The density of VWN2 (Pmn2_1) is to be brought to 9.379 g/cm³, within 0.020 g/cm³, by choice of the biaxial strain in the (001) plane. Runs at several settings are calculated with r2SCAN in VASP 6.6.1. No settings other than 0, +1.5, +3 and +4.5 % are accessible for the runs.

At 0 %, a value of 9.623 g/cm³ is found in the first run.

Because stretching a crystal usually lowers its density, a value that is too high indicates on which side the next setting should lie. The setting +3 % was taken and yielded 9.378 g/cm³.

The target of 9.379 g/cm³ is reached within the tolerance. No further settings were tried.